Target: a band gap of 0.880 eV, within 0.200 eV. Candidates: 11 crystals that contain oxygen. Method: WC in GPAW, one crystal per run. Before these calculations, all structures had been relaxed with PBEsol. The mean atomic mass is already known for every candidate and is listed below.

\begin{tabular}{lrr}
\hline
candidate & structure & mean atomic mass (u) \\
\hline
Ti2Si3SnO12 & P1 & 27 \\
CrRe2O9 & P4/mmm & 47 \\
Sr2TiSnO6 & I4/m & 44 \\
LiNbO3 & C2/m & 30 \\
ZrO2 & Pnma & 41 \\
W3MoO12 & P4 & 52 \\
La2TiRuO6 & P4/mmm & 52 \\
Y2ScAlO6 & R-3 & 35 \\
GeSn3O8 & I-42m & 46 \\
TiAlSb2O6 & Pmm2 & 41 \\
MgGa3InCdO8 & R3m & 42 \\
\hline
\end{tabular}

Earlier results for crystals that contain oxygen show that those with a higher mean atomic mass mostly have a smaller band gap. We use this to guide the choice of the next candidate. Run 1: MgGa3InCdO8, giving 1.903 eV. Since the value is too high, the next choice is CrRe2O9, whose mean atomic mass of 47 u is higher. It yields 0.000 eV. To bring the value up toward the target, we try a lower mean atomic mass. Sr2TiSnO6, at 44 u, gives 3.073 eV. The last two results, joined by a straight line, indicate a mean atomic mass of about 46 u. The next candidate is therefore GeSn3O8, whose mean atomic mass of 46 u is closest, and the calculation gives 0.837 eV. That result is within the tolerance, so this crystal is the one sought.